**A search among films that contain scandium for a given electron affinity**

The goal was to identify which of 13 films that contain scandium has an electron affinity of 1.639 eV to within 0.100 eV. For this purpose, the electron affinity was calculated with HSE06 in VASP, one candidate after another. The geometries underlying these results were relaxed with r2SCAN in a preceding step. Values of the band gap for all candidates are available from earlier calculations and are listed below.

| candidate | crystal structure | film | band gap (eV) |
|---|---|---|---|
| ScOF(010) | P2_1/c | 10.2 Å | 3.512 |
| MgScGa(110) | half-Heusler | 6.8 Å | 0.178 |
| ScInO3(11-20) | R3m | 5.1 Å | 3.354 |
| Sc2Ge2Te4Se(010) | Cm | 11.5 Å | 1.781 |
| LuScAlN3(010) | Imm2 | 9.0 Å | 1.819 |
| Y4ScAs5(100) | I4/m | 9.0 Å | 0.382 |
| Sc2AlIn3N6(010) | C2/m | 9.6 Å | 1.249 |
| ScIn2N3(100) | Cmc2_1 | 16.0 Å | 2.210 |
| YScInN3(110) | I4mm | 7.0 Å | 1.780 |
| ScTaO4(010) | P-1 | 15.3 Å | 3.391 |
| Sc3AlInN5(010) | Imm2 | 6.7 Å | 2.071 |
| Sc2GeTe4(100) | I-4m2 | 5.8 Å | 1.424 |
| Sc5GaN6(010) | C2/m | 14.1 Å | 1.629 |

The choice of candidates was guided by earlier results for films that contain scandium, in which a larger band gap mostly goes together with a smaller electron affinity. The first candidate, ScIn2N3(100), gives an electron affinity of 3.896 eV. The value exceeds the target, and we therefore selected ScOF(010), whose band gap of 3.512 eV is larger. Its calculation gives 1.153 eV. A straight line through the last two results puts the target at a band gap of about 3.281 eV. Of the candidates left, ScInO3(11-20) comes nearest, with 3.354 eV. It gives 3.543 eV. This is above the target, so we turned to a crystal with a larger band gap, namely ScTaO4(010) (3.391 eV), which gives 1.176 eV. Taken together with the rule that guided the search, the results so far place the desired crystal at a band gap between 3.354 eV and 3.391 eV. None of the candidates that remain untried falls within this interval, so the search ends here without a match. The closest value obtained was that of ScTaO4(010), at 1.176 eV.